Memo: which of the crystals that contain hafnium meets the wanted shear modulus

I am looking for a crystal among 12 crystals that contain hafnium whose shear modulus is 152.7 GPa, give or take 5.0 GPa. Each candidate is calculated separately with PET-OMat-S in UPET.

I collected the formation energy of the candidates from earlier calculations in the following table.

```
candidate            formation energy (eV/atom)
HfTi2CN2 (I4/mmm)                       -1.4750
HfNbGe2 (R-3m)                          -0.3576
HfTiGe2 (R-3m)                          -0.5253
HfTi5Cr2N8 (I4/mmm)                     -1.4358
HfVCN (R3m)                             -1.0433
Hf2CoNiSi2 (R3m)                        -0.7112
ZrHf2CN2 (C2)                           -1.5838
Hf2NbC3 (Immm)                          -0.8673
HfCrN2 (P-6)                            -0.9215
Hf2Ti2N3 (R3m)                          -1.4813
Zr2HfCN2 (P-3m1)                        -1.5673
Hf2VN3 (P2_1/m)                         -1.5306
```

Earlier results for crystals that contain hafnium show that those with a higher formation energy mostly have a lower shear modulus. This relation guides the choice among the candidates.

1. For HfCrN2, the first candidate, I get 104.8 GPa.
2. Below the target, so next comes HfTi5Cr2N8, whose formation energy is lower at -1.4358 eV/atom. It gives 135.0 GPa.
3. Since the result is below the target, I picked a crystal with a lower formation energy: ZrHf2CN2, at -1.5838 eV/atom. It gives 151.6 GPa.

This is the crystal I was looking for, so the search ends here.